Looking for the right minimum direct gap among crystals that contain tantalum

The search here runs through 9 crystals that contain tantalum, looking for a minimum direct gap of 3.357 eV within 0.100 eV. Each candidate is calculated in turn with r2SCAN, using the unnamed code. Earlier calculations already give the mean nearest-neighbour distance of each candidate, as the table shows.

| candidate | structure | mean nearest-neighbour distance (Å) |
|---|---|---|
| LaTaSiGeO8 | I-4m2 | 1.7829 |
| TaNbO5 | P2_1/m | 1.8742 |
| TaNO | P2_1/c | 2.0221 |
| LaTaSe4 | Cmc2_1 | 2.5910 |
| LiTaO3 | P4/mbm | 2.0511 |
| TaBiO4 | Cmmm | 2.0390 |
| TaNbSe5 | P1 | 2.5178 |
| KNaTa2O6 | P4/mmm | 2.1410 |
| TaPb2BiO6 | I4/m | 2.1498 |

Earlier results for crystals that contain tantalum show that those with a larger mean nearest-neighbour distance mostly have a smaller minimum direct gap, which helps guide the choice.

Starting with LaTaSe4, the calculation gives 0.296 eV. Below the target, then. Next in line is TaNO, chosen for its smaller mean nearest-neighbour distance of 2.0221 Å, and it gives 2.582 eV. A linear estimate aims at a mean nearest-neighbour distance of about 1.8292 Å, and TaNbO5, at 1.8742 Å, is the nearest candidate remaining. It gives 3.365 eV. This crystal fits, and the search ends here.